# Determination of the share of Hf replaced by Zr that sets the mean nearest-neighbour distance of HfC (rock salt)

The aim is to find the share of Hf replaced by Zr at which HfC (rock salt) has a mean nearest-neighbour distance of 2.3626 Å, within 0.0020 Å. The mean nearest-neighbour distance is calculated with SevenNet-l3i5 in SevenNet. The available settings are restricted to 0, 25, 50, 75 and 100 %.

The first run, at 75 %, gives 2.3529 Å. The value is too low. With a single run the direction is unknown, so a second run follows at 50 %, giving 2.3423 Å. The last two runs define a straight line that meets the target at about 98 %. At 100 %, the nearest setting available, the result is 2.3619 Å. The value is within the tolerance. The search ends.

For reference, the runs described above are listed below in order of execution.

| share replaced (%) | mean nearest-neighbour distance (Å) |
|---|---|
| 75 | 2.3529 |
| 50 | 2.3423 |
| 100 | 2.3619 |